Sought: which of 13 crystals of space group Pmm2 has a minimum optical phonon frequency of 120 cm⁻¹, within 4 cm⁻¹. The minimum optical phonon frequency is calculated with SevenNet-0 in SevenNet, one candidate at a time. The candidates and their bulk modulus, taken from earlier calculations:

```
candidate    bulk modulus (GPa)
NbVN2                    305.01
RuW2MoC4                 262.68
AgAuPt2                  173.42
CaMgAsBr                  30.72
Mg2Hg2Te3Se               36.51
KLaHf2O6                 143.99
VMnNi6                   186.37
CoCuAuPt                 155.24
CsLiTa2O6                 34.16
RbLiTa2O6                135.60
MgZn2Se3                  52.77
NaLiTa2O6                153.67
MgZrHf2                   80.99
```

Earlier results for crystals of space group Pmm2 show that those with a higher bulk modulus mostly have a higher minimum optical phonon frequency. This was used to guide the choice.

For KLaHf2O6, taken first, the minimum optical phonon frequency is 29 cm⁻¹. To bring the result up, NbVN2 is calculated next, with a higher bulk modulus of 305.01 GPa. It gives 117 cm⁻¹. This crystal is the one sought, and the search ends.